Searching crystals with the spinel structure for a target band gap

I look among 14 crystals with the spinel structure for one with a band gap of 1.136 eV within 0.100 eV, calculating each candidate in turn with PBE in GPAW. The calculations start from structures previously relaxed with PBEsol. For all candidates, the mean atomic mass is known in advance:

| candidate | mean atomic mass (u) |
|---|---|
| MgAl2O4 | 20.32 |
| CaY2Se4 | 76.25 |
| In2CuS4 | 60.20 |
| MgIr2O4 | 67.53 |
| MgRh2O4 | 42.02 |
| ZnRh2O4 | 47.89 |
| Fe2CoO4 | 33.52 |
| Cr2AgTe4 | 103.18 |
| Cr2CuSe4 | 69.06 |
| Y2CdSe4 | 86.59 |
| MgIn2O4 | 45.42 |
| Zr2CuSe4 | 80.27 |
| Y2ZnSe4 | 79.87 |
| MgGa2O4 | 32.54 |

Among crystals with the spinel structure, those with a higher mean atomic mass have mostly shown a smaller band gap in earlier results. I relied on this when selecting candidates.

Starting with Cr2CuSe4, I obtain a band gap of 0.000 eV. Too low, so next comes ZnRh2O4 with a lower mean atomic mass of 47.89 u, giving 0.918 eV. A linear estimate from the last two results points to a mean atomic mass near 42.86 u. The closest remaining candidate is MgRh2O4, at 42.02 u, which gives 1.085 eV. This is the crystal I was looking for.